Point defects in crystals that contain selenium screened for a given change in volume per atom

Calculations with PET-OMat-S+D3(BJ) in UPET were run one candidate at a time to find which of 10 point defects in crystals that contain selenium had a change in volume per atom of -0.527 %, within 0.100 %. For each candidate, the distance to the site's neighbours was available from previous calculations. These values are listed here.

| candidate | crystal structure | defect | mean distance to neighbours (Å) |
|---|---|---|---|
| ZrSe2 | CdI2 type | V-doped, cell of 27 atoms | 2.560 |
| GaIn3Se2S2 | P3m1 | 8.33% Ge | 2.403 |
| ZrHf2Se4S2 | Cm | As-doped, cell of 27 atoms | 2.651 |
| Zn2SeS | R3m | Li-doped, cell of 28 atoms | 2.419 |
| Cd5Se2S3 | Cm | 25% Bi | 2.831 |
| W3MoTe4Se4 | Cm | 25% Sb | 2.767 |
| HfSe2 | CdI2 type | Bi-doped, cell of 27 atoms | 2.863 |
| Ga3InSe4 | P3m1 | Pb-doped, cell of 32 atoms | 2.747 |
| ZnCdSeS | Pmm2 | Cl-doped, cell of 32 atoms | 2.720 |
| Ga2In2Se3S | P3m1 | Pb-doped, +1% biaxial strain in the (0001) plane, cell of 32 atoms | 2.804 |

For point defects in crystals that contain selenium, earlier results had shown that the distance to the site's neighbours and the change in volume per atom mostly rose together, with a larger distance to the site's neighbours giving a larger change in volume per atom. We relied on this when choosing.

First, Pb-doped Ga3InSe4 was calculated, giving a change in volume per atom of 1.964 %. With the result too high, we chose V-doped ZrSe2, whose distance to the site's neighbours of 2.560 Å was smaller. Its calculation gave -2.424 %. A linear estimate from the last two results placed the target near a distance to the site's neighbours of 2.641 Å. The closest remaining candidate was As-doped ZrHf2Se4S2 (2.651 Å), which gave -0.017 %. At this point the search was ended. The results gathered over three runs and the rule behind the search indicated a distance to the site's neighbours between 2.560 Å and 2.651 Å for the wanted crystal, but no candidate that had not yet been tried lay there. The closest value recorded was -0.017 %, found for As-doped ZrHf2Se4S2.